Finding the share of In replaced by Ag at which In (I4/mmm) reaches a given density of states near the Fermi level

The problem is to find the share of In replaced by Ag at which the density of states near the Fermi level of In (I4/mmm) reaches 0.268 states/eV per atom, within 0.010 states/eV per atom. Calculations with PBE in VASP are used to answer it. The search is restricted to the settings at which runs can be performed, namely 0, 25, 50, 75 and 100 %.

A first calculation at 25 % gives a value of 0.427 states/eV per atom. This is too high. With a single run the direction is not yet known, so a second run is made at 75 %. It gives 0.310 states/eV per atom.

A linear estimate from the last two results places the target near 93 %. We therefore run at 100 %, the nearest setting available, and obtain 0.267 states/eV per atom. This lies within the tolerance of the target, and the search ends here after three runs.